At what strain along [001] under uniaxial stress does the transverse strain of TiSn3Se4S4 (C2/m) equal 0.467 % to within 0.060 %? This is determined by r2SCAN calculations in VASP 6.6.1. Runs can be performed at -2.4, -1.2, +1.2 and +2.4 %, and at no other setting.

Run 1: at +2.4 %, result −0.575 %. Present result: too low. Relevant relation: a crystal that is stretched in one direction usually shrinks across it. Next setting: −1.2 %. Result at −1.2 %: 0.292 %. A straight line through the last two runs reaches the target at about −1.9 %. The nearest available setting is −2.4 %, which gives 0.600 %. The search ends without a setting within the tolerance. The neighbouring settings −2.4 % and −1.2 % give results on either side of 0.467 %. The nearest result is that of −2.4 %, 0.600 %. A straight line between the two results gives the target at approximately −1.9 %.